# Finding the pressure that gives GaGe2SbTe5 (P3m1) a target mean nearest-neighbour distance

We ask at which pressure the mean nearest-neighbour distance of GaGe2SbTe5 (P3m1) reaches 2.8778 Å, within 0.0020 Å, and answer with rev-vdW-DF2 calculations in VASP. Runs are available at 0, 1, 2, 3 and 4 GPa and at no other setting.

We start at 0 GPa and obtain 2.9282 Å. It is known that pressure usually brings the atoms closer together. As the present result is too high, the search continues with 1 GPa and finds 2.9152 Å. A straight line through the last two runs reaches the target at about 3.9 GPa. The nearest available setting, 4 GPa, gives 2.8784 Å. This is within the tolerance, so the search ends.